# Which biaxial strain in the (0001) plane sets the density of FeNi4Pt (P3m1) to a given value

Calculations with PBEsol in VASP were used to find the biaxial strain in the (0001) plane at which the density of FeNi4Pt (P3m1) is 11.763 g/cm³, within 0.010 g/cm³. There are no runs outside -1, -0.5, 0, +0.5 and +1 %, so intermediate settings cannot be checked.

At 0 % the result is 11.610 g/cm³. The value so far is too low. Since stretching a crystal usually lowers its density, the next setting to try is −1 %, which gives 11.759 g/cm³. The target was 11.763 g/cm³, and this result is within the tolerance, which ends the search.